We search 14 crystals of space group Cm for one with a transverse speed of sound of 1.746 km/s within 0.080 km/s, calculating transverse speed of sound with PET-OMAD-S in UPET for one candidate at a time.

For each candidate, the mean nearest-neighbour distance is available from earlier calculations and is given in the table below.

<table>
<tr><th>candidate</th><th>mean nearest-neighbour distance (Å)</th></tr>
<tr><td>AlGa2In2SbAs4</td><td>2.505</td></tr>
<tr><td>MgZnO2</td><td>1.969</td></tr>
<tr><td>GaIn5As3P3</td><td>2.519</td></tr>
<tr><td>Al2In4SbAs5</td><td>2.535</td></tr>
<tr><td>InAlN2</td><td>1.961</td></tr>
<tr><td>BeCd4Te3Se2</td><td>2.551</td></tr>
<tr><td>Si3GeSn3</td><td>2.475</td></tr>
<tr><td>Al2GaIn3As3P3</td><td>2.471</td></tr>
<tr><td>Al3In2SbAs4</td><td>2.508</td></tr>
<tr><td>MgZn3Se4</td><td>2.454</td></tr>
<tr><td>ZnCd6Te6Se</td><td>2.713</td></tr>
<tr><td>Au2HgSnSe3S</td><td>2.447</td></tr>
<tr><td>TiTa2Nb2C5</td><td>2.184</td></tr>
<tr><td>Zn3Cd5Te8</td><td>2.701</td></tr>
</table>

For crystals of space group Cm, a lower transverse speed of sound is mostly found together with a larger mean nearest-neighbour distance, according to earlier results. Candidates are chosen accordingly.

The first calculation, for MgZn3Se4, yields 2.151 km/s. This is above the target, so the next candidate has a larger mean nearest-neighbour distance: BeCd4Te3Se2, with a mean nearest-neighbour distance of 2.551 Å. It gives 1.718 km/s. The crystal therefore matches the target of 1.746 km/s within tolerance, after two runs.